Which of 10 crystals of the CsCl type has a net spin moment per atom of 1.54 μB, within 0.05 μB? Calculations with PBE in Quantum ESPRESSO 7.5 answer this, one candidate at a time. Before these calculations were made, the structures had been relaxed with a different method, PBEsol. As a starting point, the following table lists the density of states near the Fermi level for each candidate, as known from earlier calculations.

<table>
<tr><th>candidate</th><th>DOS within 0.2 eV of the Fermi level (states/eV per atom)</th></tr>
<tr><td>FeNi</td><td>1.532</td></tr>
<tr><td>CoPt</td><td>1.620</td></tr>
<tr><td>MnZn</td><td>0.501</td></tr>
<tr><td>FeRh</td><td>0.947</td></tr>
<tr><td>MnRh</td><td>0.745</td></tr>
<tr><td>CoRh</td><td>1.422</td></tr>
<tr><td>FeCo</td><td>0.680</td></tr>
<tr><td>MnHg</td><td>0.845</td></tr>
<tr><td>MnAl</td><td>0.976</td></tr>
<tr><td>CoRu</td><td>1.716</td></tr>
</table>

Earlier results for crystals of the CsCl type show that those with a higher density of states near the Fermi level mostly have a smaller net spin moment per atom. This guides the choice among the candidates.

A first calculation, for FeRh, gives 2.11 μB. Since the result exceeds the target, we turn to a higher density of states near the Fermi level and take CoRh, with 1.422 states/eV per atom, which gives 1.57 μB. That agrees with 1.54 μB within the tolerance, so this crystal is the one we were looking for.